Search among crystals that contain strontium for a specified Young's modulus

For 13 crystals that contain strontium, the task is to find one whose Young's modulus equals 149.8 GPa within 4.0 GPa, by calculating the Young's modulus of single candidates in UPET with PET-OMAD-S. Earlier calculations provide the mean nearest-neighbour distance for every candidate, as shown below.

```
candidate   structure  mean nearest-neighbour distance (Å)
BaSrHf2O6      P4/mmm                                 2.22
SrGa2Au3       P6/mmm                                 2.76
SrCa3Br2N2         Pm                                 2.60
BaSr2Hg3        P-3m1                                 3.39
SrWO4          I4_1/a                                 1.92
SrCl2        fluorite                                 2.99
Sr6HfO8         Fm-3m                                 2.33
SrCd3O4         Pm-3m                                 2.40
SrZnPdSi2       I-4m2                                 2.61
BaSrO2          P-3m1                                 2.63
BaSrPt2As2      P-6m2                                 2.76
SrPb3Se4        Pm-3m                                 3.06
BaSrCd4As4       C2/m                                 2.81
```

The choice of candidates is guided by earlier results for crystals that contain strontium, in which a larger mean nearest-neighbour distance mostly goes with a lower Young's modulus. The search begins with SrZnPdSi2, giving 129.3 GPa. As the last result is too low, SrCd3O4, with a smaller mean nearest-neighbour distance (2.40 Å), was calculated next and gave 146.2 GPa. The target of 149.8 GPa is thereby met within the tolerance, and this crystal is identified as the one sought.